The goal is a lattice parameter c of 7.22 Å for Cd3Ni4Ge3 (P2/m), within 0.02 Å. The setting varied is the pressure. Calculations use PET-OMat-S in UPET. Calculations are restricted to the settings 0, 5, 10, 15 and 20 GPa.

At 0 GPa, the first run gives 7.64 Å. The current value is too high. It is known that pressure usually shortens the lattice parameters. The search therefore moves to 5 GPa, which gives 7.50 Å. A linear estimate from the last two runs puts the target near 15.0 GPa. The closest setting that can be used is 15 GPa. It gives 7.30 Å. Fitting a straight line to the last two runs gives an estimate of 19.0 GPa. The run is made at 20 GPa, the nearest available setting. The result is 7.22 Å. The target of 7.22 Å is reached within the tolerance. The search stops after four runs.